## Finding the strain along [001] under uniaxial stress that gives PbTiO3 (P4mm) a chosen density

The task here is to find the strain along [001] under uniaxial stress that brings the density of PbTiO3 (P4mm) to 7.955 g/cm³, with a tolerance of 0.010 g/cm³. The answer comes from calculations with PBEsol using Quantum ESPRESSO. Calculations are available only at the following settings: -1.5, 0, +1.5 and +3 %.

A first run at -1.5 % yields 7.995 g/cm³. The value so far is too high. Since stretching a crystal usually lowers its density, the next setting should lie on the side this indicates, so we try +1.5 %. It gives 7.858 g/cm³. A linear estimate from the last two runs puts the target at about -0.6 %. The nearest setting we can use is 0 %, and it gives 7.927 g/cm³. The target of 7.955 g/cm³ lies between the results for -1.5 % and 0 %, which are neighbouring settings, but neither result is within the tolerance. The closer of the two is 0 %, at 7.927 g/cm³. A straight line between the two results reaches the target at about -0.6 %.